The aim is to find the pressure for which LaAuGe (P6_3mc) has a lattice parameter c of 7.8859 Å, with a tolerance of 0.0060 Å. Each run is a calculation with PBEsol in the unnamed code. Calculations are available only at the following settings: 0, 0.5, 1, 1.5 and 2 GPa.

A first calculation at 0 GPa yields 7.9345 Å.

Given that the value is too high and that pressure usually shortens the lattice parameters, the appropriate next setting is 0.5 GPa. It yields 7.9030 Å.

The last two runs, joined by a straight line, point to about 0.77 GPa. The nearest available setting is 1 GPa. It gives 7.8713 Å.

Neither 0.5 GPa nor 1 GPa, which are adjacent settings, gives a result within the tolerance, although 7.8859 Å falls between their results. Of the two, 1 GPa is closer, with 7.8713 Å. A linear estimate places the crossing at about 0.77 GPa.